The aim is to find the biaxial strain in the (001) plane for which TaC (rock salt) has a density of 14.30 g/cm³, to within 0.02 g/cm³. Calculations with r2SCAN, carried out in the unnamed plane-wave code, serve this purpose. Results can be obtained at -0.5, 0, +0.5 and +1 %, and at no other settings.

The search begins at 0 %, where the result is 14.43 g/cm³. The result so far is too high. The relation that stretching a crystal usually lowers its density determines the side on which the search continues, and the calculation at +1 % yields 14.18 g/cm³. The last two runs, joined by a straight line, indicate the target at roughly +0.52 %. The closest setting that can be used is +0.5 %, where the result is 14.31 g/cm³. This agrees with the target within the tolerance, so no further calculation is required.